Selection by maximum zone-centre phonon frequency without LO shift from crystals that contain antimony

Which of 10 crystals that contain antimony has a maximum zone-centre phonon frequency without LO shift of 198.53 cm⁻¹, within 20.00 cm⁻¹? Maximum zone-centre phonon frequency without LO shift is calculated for one candidate at a time with SevenNet-0 in SevenNet 0.13.0. Earlier calculations give the following volume per atom for each candidate.

```
candidate    structure  volume per atom (Å³)
Ca2MgSbN        P4/mmm                20.991
AlGaSbN          P-6m2                22.026
BaSbBr            Fmmm                38.884
CaSbBr            Fmmm                30.295
NaLiSb2F12        R-3m                17.239
Al2In2SbAs3        R3m                27.923
Al3Sb2As          P3m1                27.832
Sr2TaSbO6         I4/m                14.746
Na2LiSbO4        P-6m2                13.492
LiYbRhSb         F-43m                18.120
```

Among crystals that contain antimony, a larger volume per atom has mostly gone with a lower maximum zone-centre phonon frequency without LO shift in earlier results, and the search uses this. The first candidate is Ca2MgSbN. Its maximum zone-centre phonon frequency without LO shift is 389.10 cm⁻¹. Since the value is above the target, Al3Sb2As is chosen for its larger volume per atom (27.832 Å³). Result: 310.74 cm⁻¹. Linear estimate from the last two results: volume per atom ≈ 37.628 Å³. Nearest remaining candidate: BaSbBr (38.884 Å³), result 191.96 cm⁻¹. This crystal is the one that was looked for.